**On the strain along [110] under uniaxial stress required for a prescribed volume per atom of Ba2CdN2 (I4/mmm)**

We determine the strain along [110] under uniaxial stress at which the volume per atom of Ba2CdN2 (I4/mmm) reaches 23.22 Å³ to within 0.01 Å³, using PBEsol calculations performed with SIESTA 5.4.2. The available runs are restricted to settings of -0.5, 0, +0.5 and +1 %.

At -0.5 %, the first result is 23.07 Å³. The value obtained so far is too low. Since stretching a crystal usually gives it more volume, the next run used 0 %, which gave 23.15 Å³. The straight line through the preceding two runs meets the target at roughly +0.44 %. At the nearest available setting, +0.5 %, the result is 23.22 Å³. With this result inside the tolerance, the search is complete after three runs in total.

For reference, the complete sequence of runs is given in the following table.

```
strain (%)  volume per atom (Å³)
-0.5                       23.07
0                          23.15
0.5                        23.22
```